Using TPSS in VASP, we calculate the band gap of 12 crystals of space group C222 one at a time until one reaches 4.523 eV, within 0.200 eV. Before these calculations, the structures were relaxed with r2SCAN, which is not the method used for the values themselves. What we know beforehand is the mean atomic mass of every candidate, listed here:

| candidate | mean atomic mass (u) |
|---|---|
| GeC2O6 | 21.4 |
| AuPdBi8 | 197.5 |
| GePb2O6 | 64.8 |
| Nb2MoSi6 | 50.0 |
| Hf2GeO6 | 58.4 |
| ZrHfTi2Se8 | 83.1 |
| Ta2NbSi6 | 69.3 |
| Mg3Te2Se | 67.8 |
| Hg3Te2Se | 156.0 |
| Si2GeO6 | 25.0 |
| Ti2GeO6 | 29.4 |
| Zn3Te2Se | 88.4 |

For crystals of space group C222, earlier results indicate that the mean atomic mass and the band gap mostly move in opposite directions, with a higher mean atomic mass going with a smaller band gap. We let this guide the search.

The search starts with Mg3Te2Se, for which the result is 1.393 eV.

Since the result is below the target, we turn to a crystal with a lower mean atomic mass, namely GeC2O6 (21.4 u). It gives 4.556 eV.

This is the crystal we were looking for, so the search ends here after two runs.